I look among 8 crystals that contain lithium for one with a volume per atom of 16.38 Å³, within 0.80 Å³. Each candidate is calculated separately with PBE in VASP.

For each candidate I already have the mean atomic mass, shown in the table below.

| candidate | structure | mean atomic mass (u) |
|---|---|---|
| Li3ZrN2 | R-3m | 23.3 |
| Li2ZnO2 | Cm | 22.3 |
| Li4SiC2 | R-3m | 11.4 |
| Li2Mo3Sb | P4/mmm | 70.6 |
| LiSb3 | ReO3 type | 93.1 |
| LiBiCl6 | Fm-3m | 53.6 |
| LiGa2 | cubic Laves | 48.8 |
| Li2O | P6_3/mmc | 10.0 |

For crystals that contain lithium, a higher mean atomic mass has mostly gone with a larger volume per atom in earlier results, and this guides my choice. The first candidate is LiSb3, and its volume per atom comes out as 31.42 Å³. I need a lower value, so I go to a crystal with a lower mean atomic mass. For Li2ZnO2, with 22.3 u, I get 11.36 Å³. The last two results, joined by a straight line, point to a mean atomic mass of about 40.0 u. I pick LiGa2, the nearest remaining candidate with 48.8 u, which gives 18.40 Å³. Too high. The next candidate should have a lower mean atomic mass, so I pick Li3ZrN2 (23.3 u), which gives 14.39 Å³. At this point I have to report that the search found nothing. From the rule I followed and the results collected, the mean atomic mass of the wanted crystal should lie between 23.3 u and 48.8 u. No candidate still on my list has a mean atomic mass in that range. For comparison, the closest result was Li3ZrN2's, 14.39 Å³.